# Selecting from crystals of two elements on the basis of volume per atom

Among 13 crystals of two elements, we seek one with a volume per atom of 28.6 Å³ to within 0.7 Å³, calculating the volume per atom with r2SCAN in VASP for one candidate at a time.

The candidates and their known values of the mean atomic mass are given in the following table.

| candidate | mean atomic mass (u) |
|---|---|
| Ta2Ga (cubic Laves) | 143.87 |
| AlRu (CsCl type) | 64.03 |
| MoS (rock salt) | 64.00 |
| CrO2 (fluorite) | 28.00 |
| Al2Ru (Fddd) | 51.68 |
| Mg2Si (antifluorite) | 25.56 |
| HgS2 (rutile) | 88.24 |
| MgO (wurtzite) | 20.15 |
| H3F2 (P1) | 8.20 |
| TiO2 (Pbcn) | 26.62 |
| GaN (NiAs type) | 41.87 |
| Ca2P (antifluorite) | 37.04 |
| RbBr (P4/mmm) | 82.69 |

Earlier results for crystals of two elements indicate that those with a higher mean atomic mass mostly also have a larger volume per atom, and this trend guides the choice of candidates.

For the first candidate, Al2Ru, the calculated volume per atom is 13.7 Å³.

With the value too low, a higher mean atomic mass is sought, and HgS2 (88.24 u) is selected. It returns 28.2 Å³.

The target is reproduced within the tolerance, and this crystal is accordingly selected.